Search among crystals of four elements for a set mean nearest-neighbour distance

Question: which of 14 crystals of four elements has a mean nearest-neighbour distance of 2.543 Å, within 0.030 Å? The mean nearest-neighbour distance is calculated for one candidate at a time, with r2SCAN in VASP.

Listed below is the mean atomic mass of every candidate, known in advance.

| candidate | structure | mean atomic mass (u) |
|---|---|---|
| Ba3Ti2SnO9 | Amm2 | 51.4 |
| TiW2CN2 | P-6m2 | 75.9 |
| TiNi3Ru3Mo | P4mm | 77.9 |
| AlIn7AsN7 | Pm | 62.7 |
| Sr2ZrTiO6 | Fm-3m | 41.0 |
| ZrHfTi2N4 | Cm | 52.7 |
| Ti5NiPd2Si8 | Pm | 46.0 |
| Ba2CoMoO6 | Fm-3m | 52.6 |
| Al2GaIn5S8 | C2 | 59.6 |
| TiSi2GeO8 | Pm | 25.4 |
| K2NbSbO6 | Pmm2 | 38.9 |
| GaBPN | P3m1 | 31.4 |
| SrAgSCl | P4/nmm | 65.8 |
| TaSi3Ge2C2 | Cmm2 | 54.3 |

Among crystals of four elements, a higher mean atomic mass mostly goes with a larger mean nearest-neighbour distance, according to earlier results. The choice follows this.

1. Starting with AlIn7AsN7, the mean nearest-neighbour distance comes out at 2.124 Å.
2. The result is below target. Next comes TiNi3Ru3Mo, whose mean atomic mass is higher at 77.9 u, and it gives 2.562 Å.

Close enough to 2.543 Å, so this crystal is the answer. Stopped after two runs.